The task is to find which of 12 crystals that contain phosphorus has a minimum direct gap of 1.21 eV, give or take 0.05 eV. Each candidate is calculated in turn with r2SCAN+D3(BJ), using GPAW 26.7.0. The atomic positions and cell shapes come from an earlier relaxation with PBEsol, a different method from the one used for the values themselves.

We already know the mean atomic mass of all candidates. The table lists it.

```
candidate    structure  mean atomic mass (u)
Ga3SbP2          I-4m2                    65
AlBP2            P-4m2                    25
BP         zinc blende                    21
B3SbAsP             Cm                    43
BeSiP2             R3m                    25
GaInP2          Pmn2_1                    62
Na6BiP           P-6m2                    47
Al2GaAsP2         Imm2                    43
Ga5Sb4P            I-4                    87
GaBP2             P3m1                    36
GaInP2           P-4m2                    62
SrLiGaP2         I-4m2                    45
```

Previous results for crystals that contain phosphorus point to a pattern. Those with a higher mean atomic mass tend to have a smaller minimum direct gap, and this pattern steers the search.

For BeSiP2, tried first, the minimum direct gap is 1.74 eV. This is too high, so the next candidate should have a higher mean atomic mass: GaBP2, with 36 u. It gives 1.32 eV. The last result lies above the target, which calls for a higher mean atomic mass. The candidate B3SbAsP, at 43 u, yields 1.22 eV. With this, the target of 1.21 eV is met within the tolerance, and the search among the crystals is over.